# NaTiCu3Se4 (P-43m): share of Cu replaced by Li required for a given density

Question: at which share of Cu replaced by Li does the density of NaTiCu3Se4 (P-43m) reach 3.970 g/cm³, within 0.090 g/cm³? Answered by calculations with PBE in VASP 6.6.1. Only the settings 0, 33.3, 66.7 and 100 % are available for calculation.

The first run is at 66.7 % and gives 3.391 g/cm³.

Since the value is too low and one run cannot show the direction, the next run is at 33.3 %. It gives 3.981 g/cm³. That meets the target of 3.970 g/cm³ within the tolerance, so no further run is needed.